Which of 10 crystals that contain palladium has a net spin moment per atom of 1.10 μB, within 0.03 μB? To find out, I calculated the net spin moment per atom of the candidates one at a time with LDA in SIESTA 5.4.2. The calculations used crystal structures that had previously been relaxed with r2SCAN.

As a starting point, here are the densities of states near the Fermi level of the candidates from earlier calculations.

| candidate | DOS within 0.2 eV of the Fermi level (states/eV per atom) |
|---|---|
| MnNi6Pd (P4/mmm) | 1.59 |
| Fe5Ni2Pd2Pt (P4mm) | 0.81 |
| MnPd3 (Cu3Au type) | 1.05 |
| CoNiPd4Sn2 (Pmmm) | 0.86 |
| CoNi6Pd (P4/mmm) | 1.42 |
| Mn2Pd5Pt (P4/mmm) | 1.03 |
| Co6NiPd (Pmm2) | 1.02 |
| Ni4Pd (C2/m) | 1.75 |
| FeNi6Pd (P4/mmm) | 1.20 |
| CoPd3 (P6_3/mmc) | 1.48 |

Among crystals that contain palladium, a higher density of states near the Fermi level has mostly gone together with a smaller net spin moment per atom in earlier results, and this guided the search. Starting with CoPd3, I obtained a net spin moment per atom of 0.77 μB. As the value was too low, I moved to MnPd3, whose density of states near the Fermi level of 1.05 states/eV per atom is lower. It gave 1.12 μB. This is the crystal sought. The search took two runs in total.